Ta4MoC5 (R-3m): finding the biaxial strain in the (10-10) plane that gives a target volume per atom

The question addressed by these PBEsol calculations in Quantum ESPRESSO 7.5 is at which biaxial strain in the (10-10) plane the volume per atom of Ta4MoC5 (R-3m) equals 10.984 Å³, within a tolerance of 0.020 Å³. Only the settings -1.5, -0.75, 0, +0.75 and +1.5 % were available for the runs.

The search begins at 0 %, with a result of 10.774 Å³. At this point the result is too low. It is known that stretching a crystal usually gives it more volume. This points the search toward +1.5 %, where the value is 10.985 Å³. This meets the target of 10.984 Å³ within the tolerance, so the search stops after two runs.